# Controlling the band gap of SiO2 (rutile) through the strain along [110] under uniaxial stress

We searched for the strain along [110] under uniaxial stress that brought the band gap of SiO2 (rutile) to 6.29 eV, within 0.01 eV, using mBJ calculations performed with VASP. Structural relaxation had been carried out beforehand with PBE, and those structures were used without change. The grid of settings comprised -1.2, 0, +1.2 and +2.4 % only.

At +1.2 %, the initial calculation yielded 6.20 eV. As the first result lay below the target and its dependence on the setting was not yet known, the next run was made at +2.4 %. This gave 6.12 eV. A straight line through the last two runs reached the target at about -0.1 %. The nearest available setting was 0 %, which gave 6.29 eV. The value was within the tolerance, and the search was complete after three runs.